**Finding a wanted electron affinity among films that contain lithium**

This section looks for an electron affinity of 3.544 eV among 12 films that contain lithium, with a tolerance of 0.200 eV. Calculations use r2SCAN in the unnamed code and are done one by one. Earlier calculations provide the band gap for all candidates. They are listed here.

| candidate | crystal structure | film | band gap (eV) |
|---|---|---|---|
| Li2NbBiO6(11-20) | R-3 | 10.4 Å | 1.42 |
| Na5LiC6(010) | Imm2 | 6.1 Å | 3.91 |
| Li3SbO4(100) | I4/mmm | 10.4 Å | 2.42 |
| LiCoF4(010) | P2_1/c | 4.8 Å | 1.18 |
| LiAgF4(001) | P2_1/c | 4.0 Å | 2.03 |
| Li2PdO2(010) | Immm | 3.8 Å | 1.76 |
| Li2SnN2(11-20) | P-3m1 | 8.1 Å | 0.94 |
| Li2Se(111) | antifluorite | 17.4 Å | 3.68 |
| Li2HIO(001) | Pnma | 6.5 Å | 4.52 |
| LiCu2F5(001) | Cmcm | 14.6 Å | 0.79 |
| LiSiNO(100) | Pca2_1 | 10.5 Å | 4.14 |
| NaLi2Sc3N3Cl3(010) | Cm | 10.0 Å | 2.80 |

Earlier data on films that contain lithium show a trend. A larger band gap mostly comes with a smaller electron affinity.

1. First candidate: LiAgF4(001). Result: 6.601 eV.
2. This is too high. A crystal with a larger band gap is next: Li2Se(111), with 3.68 eV. It gives 1.074 eV.
3. Drawing a straight line through the last two results gives a band gap near 2.94 eV. Next is NaLi2Sc3N3Cl3(010), with 2.80 eV. It gives 1.941 eV.
4. To bring the value up, a crystal with a smaller band gap is chosen. This is Li3SbO4(100) (2.42 eV), which gives 3.598 eV.

This meets the target of 3.544 eV. The search ends here.